### Adjustment of pressure to reach a specified density for LaNi2Sn2 (I4/mmm)

A target density of 7.90 g/cm³ for LaNi2Sn2 (I4/mmm), within 0.03 g/cm³, is approached by varying the pressure, with each run computed using MACE-MPA-0 in MACE 0.3.16. Calculations were restricted to 0, 2, 4 and 8 GPa.

At 0 GPa, a value of 7.71 g/cm³ is obtained. 2 GPa was tried next, because the value so far was too low and pressure raises the density. It gave 7.88 g/cm³. The result falls within the tolerance, and the search was terminated at this point.